Identification of a crystal with a specified effective hole mass among crystals of two elements

r2SCAN+D3(BJ) calculations in GPAW 26.7.0 are used to identify, among 13 crystals of two elements, a crystal whose effective hole mass equals 2.1 mₑ within 0.1 mₑ. One candidate is calculated at a time. The following table lists the candidates together with their band gap, taken from earlier calculations.

| candidate | structure | band gap (eV) |
|---|---|---|
| BaS | rock salt | 2.5 |
| InSe | P-6m2 | 0.8 |
| As2Te3 | C2/m | 0.5 |
| CdSe | wurtzite | 1.1 |
| HfS2 | P6_3mc | 1.4 |
| HO | P4_12_12 | 5.0 |
| SrF2 | fluorite | 7.7 |
| GeBr4 | P-43m | 2.7 |
| HgI2 | P4_2/nmc | 1.6 |
| NaCl | rock salt | 6.1 |
| MoS2 | R3m | 1.0 |
| SO2 | Aea2 | 2.8 |
| InS | P6_3/mmc | 1.3 |

Earlier results for crystals of two elements show that a larger band gap mostly goes with a larger effective hole mass, and this trend is used to guide the choice of candidates. BaS is calculated first and gives 0.6 mₑ. The value falls short of the target, so a candidate with a larger band gap is chosen. For HO (5.0 eV), 5.3 mₑ is obtained. From a straight line through the two most recent results, a band gap of about 3.3 eV is expected to meet the target. SO2 (2.8 eV) comes closest among those left and gives 1.9 mₑ. The wanted crystal could not be located among the candidates examined. It is inferred from the results and the governing rule that its band gap lies between 2.8 eV and 5.0 eV, a range in which no untried candidate is found. Across the three runs performed, the closest value, 1.9 mₑ, was computed for SO2.